Finding the right biaxial strain in the (0001) plane for a chosen volume per atom in Zn4CdSe3S2 (R3m)

The question here is which biaxial strain in the (0001) plane brings the volume per atom of Zn4CdSe3S2 (R3m) to 21.56 Å³, within 0.07 Å³. We answer it with PBEsol calculations in VASP. The choice is limited to the settings that can actually be calculated, namely -2.4, -1.2, 0, +1.2 and +2.4 %.

The first run, at +1.2 %, gives 22.55 Å³. The value so far is too high. Since stretching a crystal usually gives it more volume, the next setting to try is 0 %, which gives 22.20 Å³. On a straight line through the last two points, the target sits at about −2.2 %. The closest setting available is −2.4 %, with a result of 21.52 Å³. This is close enough to the target of 21.56 Å³, and the search stops.